### Finding the right share of Nb replaced by V for a chosen lattice parameter a in TaNbN (Cm)

At which share of Nb replaced by V does the lattice parameter a of TaNbN (Cm) reach 5.27 Å, give or take 0.01 Å? Calculations with MACE-MPA-0 in MACE can answer that. The possible settings are 0, 33.3, 66.7 and 100 %. Runs at other values are not an option.

The search opens at 100 %, with a result of 5.12 Å. The opening run sat at one end of the range of settings, and its value was too low. With only one direction left to explore, we move to 66.7 %, which produces 5.21 Å. A straight line through the last two runs reaches the target at about 45 %. The nearest available setting is 33.3 %, which gives 5.27 Å. With this result inside the tolerance, the search is complete after three runs.